Our question: which of 13 crystals of space group R-3m that contain selenium has a mean nearest-neighbour distance of 2.8392 Å, within 0.0100 Å? We calculate the mean nearest-neighbour distance for one candidate at a time, with rev-vdW-DF2 in CP2K. The table below lists the mean atomic mass of each candidate. These values are already known.

```
candidate   mean atomic mass (u)
Pb4Te3Se                   161.3
Pb8Te4SeS3                 146.4
Sn2SeS                      87.1
TlSbSe2                    121.0
Bi8Se9                     140.2
Sb2Se3                      96.1
Ge8Te4SeS3                  79.2
Pb5Te2Se3                  152.8
RbTe2Se6                    90.5
TlBiSe2                    142.8
Sn8Te4SeS3                 102.2
Sc2Te2Se                    84.8
Bi2TeSe2                   140.7
```

In earlier results for crystals of space group R-3m that contain selenium, mean atomic mass and mean nearest-neighbour distance mostly rise together. So we pick candidates by their mean atomic mass.

The first candidate is TlSbSe2. Its mean nearest-neighbour distance comes out at 3.0162 Å. Above the target, so the next candidate should have a lower mean atomic mass. Sc2Te2Se, at 84.8 u, gives 2.8338 Å. This crystal is the one we were looking for.